The goal is the share of Sn replaced by Si at which GeSn (zinc blende) has a volume per atom of 22.328 Å³, to within 0.300 Å³. Each run uses PET-MAD-S 1.6 in UPET 0.3.1. Calculations can be done for 0, 25, 50, 75 and 100 % and for no other setting.

A first calculation at 75 % gives 23.082 Å³. The value is too high, and one point gives no direction. A second run at 25 % gives 26.850 Å³.

That step made the result worse. Going the other way, to 100 %, gives 21.411 Å³. Result of the search: no setting fits. 22.328 Å³ sits between the values for the neighbours 75 % and 100 %, and both are too far off. The nearer is 75 %, at 23.082 Å³. Joining the two results by a straight line gives about 86 %.